Among 10 sheets that contain antimony, I looked for one with an energy above the bulk of 0.701 J/m² to within 0.005 J/m², running PET-OMAD-S+D3(BJ) in UPET on one candidate after the other.

Earlier calculations already provide the layer spacing of all candidates:

| candidate | form | layer spacing (Å) |
|---|---|---|
| Sb2Te2S | 2 layers | 9.4793 |
| Sb2Te3 | 3 layers | 9.7387 |
| ScSbTeSe2 | 3 layers | 9.4394 |
| BiSb3Te4Se2 | 2 layers | 9.6361 |
| BiSb3Te2Se4 | 2 layers | 9.3629 |
| BiSbTeSe2 | 2 layers | 9.3603 |
| Bi2Sb2Te2SeS3 | 2 layers | 9.2586 |
| BiSb5Te6Se3 | 2 layers | 9.6243 |
| Bi2Sb4Te9 | 2 layers | 9.8149 |
| SbAsTe2Se | 3 layers | 9.3928 |

Among sheets that contain antimony, a larger layer spacing has mostly gone with a higher energy above the bulk in earlier results, so the next candidate is chosen accordingly. First up is BiSb3Te4Se2. Its energy above the bulk comes out at 0.721 J/m². Too high. The next candidate is BiSb5Te6Se3, whose layer spacing is smaller at 9.6243 Å, and it gives 0.714 J/m². The last result lies above the target. Going to a smaller layer spacing, the choice is Sb2Te2S with 9.4793 Å, giving 0.807 J/m². Against the rule of thumb, Sb2Te2S took the value further from the target. Clearly the layer spacing does not decide everything, and the search continues. To bring the value down, the next candidate has a smaller layer spacing: Bi2Sb2Te2SeS3 (9.2586 Å). The result is 0.633 J/m². Drawing a straight line through the last two results gives a layer spacing of roughly 9.3449 Å. The closest remaining match is BiSbTeSe2 at 9.3603 Å, with a result of 0.699 J/m². That matches the target within the tolerance, so the search stops with this crystal.